The task is to find out at which pressure the volume per atom of SrS (rock salt) equals 25.075 Å³, within 0.200 Å³, using calculations with r2SCAN in VASP 6.6.1. One practical point before we go on: calculations can be done only at 0, 2, 4, 6 and 8 GPa.

The first run, at 2 GPa, gives 26.694 Å³.

The value so far is too high. Since pressure lowers the volume per atom, the next run uses 4 GPa, and it gives 25.888 Å³.

A straight line through the last two runs reaches the target at about 6.0 GPa. The nearest setting available is 6 GPa, and it gives 25.186 Å³.

This falls within the tolerance, so the search is finished.